The question is which of 14 crystals that contain yttrium has an effective electron mass of 0.272 mₑ, within 0.020 mₑ. The effective electron mass was calculated for one candidate at a time, with LDA in CP2K 2026.2.

The band gap of each candidate is known from earlier calculations and is listed below.

| candidate | band gap (eV) |
|---|---|
| YAlCO (P6_3mc) | 1.32 |
| YAlIn2N4 (P1) | 1.10 |
| LaYH6O6 (P-6) | 3.85 |
| KYMgN2 (P-4m2) | 1.13 |
| Y3GaN4 (P-43m) | 0.36 |
| YSc2In2N5 (R3m) | 1.13 |
| Y2Sc4InN7 (Cm) | 0.40 |
| Y2ScInN4 (Pmmm) | 0.53 |
| YAlGa2P4 (Pm) | 0.81 |
| YScGaInN4 (P2/m) | 1.46 |
| LaYI6 (R3) | 2.55 |
| KYTe2 (R-3m) | 0.99 |
| YAl2N3 (Cmc2_1) | 2.13 |
| Y2C3N6 (C2/m) | 2.27 |

As a guide, earlier results for crystals that contain yttrium suggest that a larger band gap usually goes with a larger effective electron mass, and candidates are chosen on that basis.

The calculation for YAlGa2P4, the first candidate, gives 0.394 mₑ. The value is too high. Moving to a smaller band gap, the next candidate was Y3GaN4, with 0.36 eV, and it gave 0.267 mₑ. That matches the target of 0.272 mₑ, so this crystal is the one looked for.